Aim of this series: the biaxial strain in the (001) plane giving Sc4InB2N7 (Cm) an in-plane stress of -1.078 GPa within 0.200 GPa, found from runs with PBE in VASP. Settings available for the runs: -1, -0.5, +0.5 and +1 %. Nothing in between could be run.

Started at -1 %. Result: -2.445 GPa. The value so far was too low. Since more stretching needs more tensile stress, the next run used +0.5 %, on the side this pointed to, and gave 1.145 GPa.

The last two results, joined by a straight line, put the target near -0.43 %. The next run was at -0.5 %, the closest available, and gave -1.199 GPa. The result lay within the tolerance, so the search stopped there.